**A search of films that contain arsenic for a prescribed electron affinity**

The aim is to identify, among 12 films that contain arsenic, a crystal with an electron affinity within 0.03 eV of 3.98 eV. The electron affinity is obtained with PBEsol in VASP for a single candidate at a time. Structural relaxation preceded these calculations and was carried out with PBE. The table below gives, for each candidate, the band gap obtained in earlier calculations.

| candidate | crystal structure | film | band gap (eV) |
|---|---|---|---|
| GaInSbAs(11-20) | P3m1 | 8.7 Å | 0.9 |
| AlGaSbAs(11-20) | P3m1 | 4.2 Å | 1.6 |
| AlGa2SbAs2(11-20) | P3m1 | 6.3 Å | 0.3 |
| Al5SbAs3P(010) | Imm2 | 4.1 Å | 1.3 |
| AlInAsP(11-20) | R3m | 4.1 Å | 1.9 |
| B6As2PN3(10-10) | P31m | 13.4 Å | 0.2 |
| Al3AsP2(100) | I-4m2 | 7.9 Å | 1.2 |
| Al4SbAsP2(010) | Cm | 8.1 Å | 1.1 |
| ZnSiAsP(11-20) | R3m | 3.9 Å | 0.5 |
| GaInAs2(11-20) | R3m | 8.4 Å | 0.9 |
| GaAs(110) | zinc blende | 18.3 Å | 0.6 |
| Ga3AlAs4(010) | Cm | 4.1 Å | 1.8 |

The choice follows a trend seen in earlier results for films that contain arsenic, in which a larger band gap mostly goes with a smaller electron affinity.

The first candidate is B6As2PN3(10-10), for which the electron affinity comes out as 4.03 eV. The value lies above the target. The search therefore turns to AlGa2SbAs2(11-20), whose band gap of 0.3 eV is larger, and obtains 4.77 eV. The calculation for AlGa2SbAs2(11-20) does not follow the rule of thumb, as the result moves away from the target. Other factors besides the band gap are evidently involved, and further candidates are considered. A larger band gap is called for, as the last value was too high. For AlGaSbAs(11-20), with a band gap of 1.6 eV, the calculation gives 3.79 eV. The last two results, joined by a straight line, suggest a band gap of about 1.3 eV. Among the candidates not yet calculated, Al5SbAs3P(010) (1.3 eV) is closest. It gives 3.74 eV. The outcome for Al5SbAs3P(010) departs from what the band gap would suggest, moving away from the target. With this in mind, the search is continued. A smaller band gap is called for, as the last value was too low. For GaInSbAs(11-20), with a band gap of 0.9 eV, the calculation gives 4.00 eV. Its value lies within the tolerance, and this crystal is accordingly the one that was sought. The search required five runs.